Finding the share of Al replaced by Ga that gives Al4SbAs3 (P-43m) a chosen volume per atom

This search asks which share of Al replaced by Ga gives Al4SbAs3 (P-43m) a volume per atom of 25.13 Å³, with a tolerance of 0.01 Å³. The answer comes from a series of calculations with PBE in GPAW 26.7.0. Only 0, 25, 50 and 75 % are available as settings for the runs, and any answer must be chosen from among them.

At 25 %, the starting point of the search, the result is 25.20 Å³. The value is above the target. Since one run does not show the direction, we try 50 % next and get 25.27 Å³. The direction of the last step was wrong, so we switch to the other side with a run at 0 %. This yields 25.13 Å³. The result lies within the tolerance, which means the search is finished. Reaching 25.13 Å³ took three runs.